# Finding the pressure that gives Si7C3 (Imm2) the volume per atom we want

I searched for the pressure at which the volume per atom of Si7C3 (Imm2) is 13.368 Å³, give or take 0.100 Å³, using PBEsol in VASP. Only 0, 4, 8 and 16 GPa are available as settings for these runs.

The run at 0 GPa came first, with 14.204 Å³. With the current value too high, and given that pressure lowers the volume per atom, the sensible next step was 4 GPa. It produced 13.787 Å³.

From a linear estimate through the last two runs, the target should be at about 8.0 GPa. At 8 GPa, the nearest available setting, the result was 13.412 Å³. Since that falls inside the tolerance, no further runs were needed. In total it took three runs.